Screening crystals that contain oxygen for a target density

I was looking for one among 12 crystals that contain oxygen with a density of 5.268 g/cm³, to within 0.200 g/cm³. Each candidate was calculated in turn in the unnamed code using PBE.

The mean atomic mass of each candidate was already known and is listed below.

```
candidate         mean atomic mass (u)
InB3O6 (C2)                       24.3
Mn2GeO4 (spinel)                  35.2
Li4Ag4S3O (Imm2)                  47.6
Ag8SO3 (F-43m)                    78.6
RbNaH2O2 (Pm)                     23.7
Ge3PbO8 (Cmmm)                    46.1
HfTiN2O (Cc)                      54.1
CsLaZr2O6 (Amm2)                  55.0
SrWO4 (I4_1/amd)                  55.9
Si2GeCO8 (C2)                     22.4
ZrSi2O6 (C2)                      27.0
TiSiO4 (F-43m)                    23.3
```

Among crystals that contain oxygen, earlier results showed mean atomic mass and density mostly rising together: a higher mean atomic mass usually meant a higher density. This guided the choice.

My first pick was Li4Ag4S3O, with a result of 3.868 g/cm³.

The result fell short, so the next pick was SrWO4, which has a higher mean atomic mass (55.9 u). That gave 5.327 g/cm³.

That matched the target of 5.268 g/cm³ within the tolerance, which made this crystal the answer.